**Search for a given density in crystals of space group Pm-3m**

One candidate at a time, SevenNet-l3i5 runs in SevenNet 0.13.0 look for a crystal among 11 crystals of space group Pm-3m with a density of 5.0 g/cm³, within 0.2 g/cm³. The table gives the known mean atomic mass for every candidate.

```
candidate  mean atomic mass (u)
Mg3ZnS4                      33
Bi                          209
MgCd3O4                      53
Ca3AsN                       42
YTi3N                        49
Mg3ZnSe4                     57
YGa6                         72
ScRh3B                       73
MgFe3O4                      32
Ni4N                         50
AlFe3C                       41
```

Earlier results for crystals of space group Pm-3m show that a higher mean atomic mass mostly goes with a higher density, which guides the choice.

1. Starting with Mg3ZnS4, the calculated density is 3.1 g/cm³.
2. Since the result falls short of the target, the next candidate is chosen with a higher mean atomic mass. This is ScRh3B, with a mean atomic mass of 73 u, and its calculation yields 8.6 g/cm³.
3. From the last two results, a straight line points to a mean atomic mass near 47 u. YTi3N is nearest among those left, with 49 u, and gives 5.0 g/cm³.

This is the crystal that was wanted, and the search ends.